## Which share of Fe replaced by Co gives Fe (fcc) the wanted lattice parameter a

At what share of Fe replaced by Co does the lattice parameter a of Fe (fcc) reach 3.6069 Å, within 0.0005 Å? Calculations with MEAM in LAMMPS 22 Jul 2025 answer the question. The calculations could be run only at 0, 3.7, 6.25 and 12.5 %.

The first run, at 3.7 %, gives 3.6086 Å.

So far the value is too high. To learn which way to move, we also run at 0 %. That gives 3.6111 Å.

Following a straight line through the last two points leads to about 6.2 %. The nearest setting on offer is 6.25 %, and it yields 3.6069 Å.

That is within the tolerance, so the search ends here.